## Which strain along [11-20] under uniaxial stress gives MoSeS (R3m) the right minimum direct gap

At which strain along [11-20] under uniaxial stress does MoSeS (R3m) reach a minimum direct gap of 1.575 eV, within 0.007 eV? We answer that by running LDA calculations in Quantum ESPRESSO 7.5. The geometries come from an earlier relaxation with PBE+D3(BJ). Keep in mind that the choices are 0, +1, +2 and +3 %. We can't do a run at any other setting.

At 0 %, the result is 1.669 eV. Too high on the first try, and that was at the end of the range, so there is nothing further in that direction. We go to +1 %, which comes out at 1.623 eV. A linear estimate based on the last two runs says about +2.0 %. The nearest setting we have is +2 %, giving 1.573 eV. So we're within the tolerance, and that ends the search.